## Search over share of As replaced by P for a target formation energy of GaAlAs2 (Pmn2_1)

At which share of As replaced by P does the formation energy of GaAlAs2 (Pmn2_1) come to -0.4203 eV/atom, to within 0.0060 eV/atom? Calculations with PBEsol in Quantum ESPRESSO are used to find out. Calculations are available only at the following settings: 0, 25, 50, 75 and 100 %.

A first calculation at 25 % yields -0.3994 eV/atom.
The value lies above the target. To fix the direction, a further run at 75 % is made. It gives -0.4585 eV/atom.
A linear estimate from the last two points puts the target near 43 %. The run at 50 %, the closest available setting, gives -0.4222 eV/atom.
This is within the tolerance, and the search ends.

The table below gives the complete sequence of runs.

```
share replaced (%)  formation energy (eV/atom)
25                                     -0.3994
75                                     -0.4585
50                                     -0.4222
```